Which pressure puts the lattice parameter c of H3SeC4 (P2_1/c) where I want it

Target for H3SeC4 (P2_1/c): a lattice parameter c of 6.991 Å, within 0.030 Å. I change the pressure and calculate each setting with PET-OMat-S+D3(BJ) in UPET 0.3.1. My runs have to be done at one of 0, 1.5, 3 and 6 GPa.

Starting at 0 GPa, I get 7.659 Å. Result is too high. From physics, pressure usually shortens the lattice parameters. Next I ran 3 GPa, and it gave 7.238 Å. The last two runs, joined by a straight line, point to about 4.8 GPa. The closest I can take is 6 GPa, which gives 7.000 Å. Good enough: the result is within tolerance, and I made three runs in total.